For WMo3Te8 (Pmm2), a minimum direct gap of 0.846 eV is wanted, with a tolerance of 0.005 eV. The biaxial strain in the (010) plane is changed from run to run, and the minimum direct gap is calculated each time with LDA in SIESTA 5.4.2. For the relaxation of the crystal structures, which was done before these calculations, rev-vdW-DF2 had been used. For this question, the settings at which runs can be carried out are -1.6, -0.8, 0, +0.8 and +1.6 %, and no others.

At 0 %, the first run gives 0.810 eV.

Here the result lies too low. To find out which way to go, a second run is needed, and it is made at +0.8 %. A value of 0.849 eV is obtained. This is within the tolerance, so the search is complete.